For MnTlF3 (cubic perovskite), I want the strain along [001] under uniaxial stress that puts the volume per atom at 15.28 Å³, within 0.01 Å³. The runs use r2SCAN in VASP. Only the settings 0, +0.75, +1.5 and +2.25 % can be calculated here.

I start at 0 %, which gives 15.13 Å³.

The value so far is too low. Since stretching a crystal usually gives it more volume, I moved to +0.75 %, which gave 15.17 Å³.

A straight line through the last two runs reaches the target at about +2.81 %. The nearest available setting is +2.25 %, which gives 15.27 Å³.

It meets the target of 15.28 Å³ within the tolerance, so I made no further runs.

For reference, here are all of these runs in the order in which I carried them out.

| strain (%) | volume per atom (Å³) |
|---|---|
| 0 | 15.13 |
| 0.75 | 15.17 |
| 2.25 | 15.27 |